Which of 11 films with (100) faces that contain oxygen has an electron affinity of 3.671 eV, within 0.100 eV? To answer this, candidates are calculated one after another using PBE in the unnamed code. Earlier calculations give the following values of mean nearest-neighbour distance for the candidates.

```json
[
  {"candidate": "Al2O3(100)", "crystal structure": "C2/m", "film": "17.4 Å", "mean nearest-neighbour distance (Å)": 1.800},
  {"candidate": "LaClO(100)", "crystal structure": "P4/nmm", "film": "8.3 Å", "mean nearest-neighbour distance (Å)": 2.549},
  {"candidate": "Li2GeO3(100)", "crystal structure": "Cmc2_1", "film": "14.5 Å", "mean nearest-neighbour distance (Å)": 1.815},
  {"candidate": "VMnO4(100)", "crystal structure": "Pmn2_1", "film": "8.6 Å", "mean nearest-neighbour distance (Å)": 1.762},
  {"candidate": "LiLaTiO4(100)", "crystal structure": "P4/nmm", "film": "7.5 Å", "mean nearest-neighbour distance (Å)": 2.002},
  {"candidate": "ZrHfO4(100)", "crystal structure": "P2_1", "film": "10.2 Å", "mean nearest-neighbour distance (Å)": 2.045},
  {"candidate": "SrZrTiPbO6(100)", "crystal structure": "I-4", "film": "5.7 Å", "mean nearest-neighbour distance (Å)": 1.998},
  {"candidate": "Ta2O5(100)", "crystal structure": "Cmmm", "film": "7.7 Å", "mean nearest-neighbour distance (Å)": 1.904},
  {"candidate": "SnSiO4(100)", "crystal structure": "I-4", "film": "5.3 Å", "mean nearest-neighbour distance (Å)": 1.709},
  {"candidate": "LaAgSO(100)", "crystal structure": "P4/nmm", "film": "8.2 Å", "mean nearest-neighbour distance (Å)": 2.395},
  {"candidate": "CdSn2O3(100)", "crystal structure": "C2/m", "film": "4.6 Å", "mean nearest-neighbour distance (Å)": 2.108}
]
```

The choice is guided by earlier results for films with (100) faces that contain oxygen, in which a larger mean nearest-neighbour distance usually accompanies a smaller electron affinity.

SnSiO4(100) is taken first, and its electron affinity is 5.230 eV.

This is too high, so a crystal with a larger mean nearest-neighbour distance comes next: ZrHfO4(100), whose mean nearest-neighbour distance is 2.045 Å. It gives 3.721 eV.

This crystal is therefore the one being looked for.